### Finding the pressure that gives Fe2NiSi (F-43m) the wanted lattice parameter a

We want the pressure at which Fe2NiSi (F-43m) has a lattice parameter a of 5.55 Å, within 0.01 Å. The calculations for this are done with PBEsol in GPAW 26.7.0. For this question, the runs are limited to 0, 5, 10, 15 and 20 GPa. Other settings cannot be computed here.

The first run, at 20 GPa, gives 5.44 Å. Our result is too low, so we need to move the setting. We know that pressure usually shortens the lattice parameters. That points us to 10 GPa, which gives 5.51 Å. If we draw a straight line through the last two results, it hits the target at about 4.3 GPa. We run the nearest available setting, 5 GPa, and get 5.54 Å. That is close enough to the target of 5.55 Å, so the search stops here after three runs.